For GaSe (P6_3/mmc), the number of layers giving an ionisation energy of 5.659 eV, to within 0.030 eV, was sought through a series of calculations with rev-vdW-DF2 in VASP. The crystal structures had been relaxed beforehand with PBE+D3(BJ). Calculations could be carried out only at 1, 2, 3 and 4 layers.

A first calculation at 4 layers yielded 5.421 eV. The value from the first run was too low, and that run had already used a setting at the limit of the range. This left settings on one side only. The run with 2 layers gave 5.680 eV. This was within the tolerance, and the search ended.